Which strain along [001] under uniaxial stress gives SiGe (zinc blende) a minimum direct gap of 1.40 eV, within 0.02 eV? To find out, we ran LDA calculations in the unnamed plane-wave code at several settings. Only the settings 0, +1.2, +2.4 and +3.6 % were available for the runs.

We begin at 0 %, which yields 1.71 eV.

With the first run at the extreme setting and its value too high, there is no room to move outward. The search proceeds with +1.2 % and obtains 1.62 eV.

Based on a linear estimate through the last two runs, the target should lie at about +4.1 %. At +3.6 %, the nearest available setting, the result is 1.40 eV.

Since this matches the target of 1.40 eV within the tolerance, no further runs are needed.

The complete set of runs, in order of execution, is given in the table that follows.

```
strain (%)  minimum direct gap (eV)
0                              1.71
1.2                            1.62
3.6                            1.40
```